Calculations with PBE+D3(BJ) in the unnamed code, made one candidate at a time, are used to find which of 15 crystals that contain selenium reaches a minimum direct gap of 0.160 eV, within 0.040 eV.

Here are the candidates alongside their mean nearest-neighbour distance, as found in earlier calculations.

| candidate | structure | mean nearest-neighbour distance (Å) |
|---|---|---|
| CaSe2 | I4/mmm | 2.6465 |
| Ga8Se5S3 | Pm | 2.4010 |
| MoTeSe | P-3m1 | 2.5958 |
| Mo3Se5S | Cm | 2.4819 |
| Ga2SeS | Cm | 2.3931 |
| GaInSe2 | P3m1 | 2.5709 |
| W2Se3S | P-3m1 | 2.4931 |
| Ga2SeS | P-6m2 | 2.4067 |
| SbAsTe2Se | R3m | 2.8850 |
| Bi3SbTe5Se | Cm | 3.0058 |
| Sb2TeSe2 | R-3m | 2.8792 |
| InSe | P-6m2 | 2.6606 |
| InSb3Se6 | R3m | 2.8022 |
| Mo2Se3S | P-3m1 | 2.4856 |
| AgBiP2Se6 | R-3 | 2.3364 |

Among crystals that contain selenium, a larger mean nearest-neighbour distance has usually gone together with a smaller minimum direct gap. That pattern steers the search.

The first candidate is GaInSe2, with a minimum direct gap of 0.348 eV.

The last result is too high. Going to a larger mean nearest-neighbour distance means InSe, with 2.6606 Å, and its result is 0.293 eV.

Joining the last two results with a straight line gives a mean nearest-neighbour distance of about 2.8775 Å for the target, and among the remaining crystals Sb2TeSe2 (2.8792 Å) lies nearest. Its result is 0.152 eV.

This is the crystal being sought, so the search ends here.